## Choosing the biaxial strain in the (110) plane for Ta2Si (I4/mcm) to reach a set mean nearest-neighbour distance

The question here is at which biaxial strain in the (110) plane the mean nearest-neighbour distance of Ta2Si (I4/mcm) reaches 2.6545 Å, within 0.0020 Å. We answer it with PBE calculations in VASP. Only the settings 0, +1, +2 and +3 % were available for the runs.

Starting at 0 %, we obtain 2.6091 Å. Because stretching a crystal usually moves its atoms apart, a result that is too low tells us which side of the range to try next. We therefore choose +2 % and obtain 2.6381 Å.

Drawing a straight line through the two most recent points gives roughly +3.1 % for the target. The closest setting we can use is +3 %, and it yields 2.6532 Å. This is within the tolerance of the target, so the search ends here.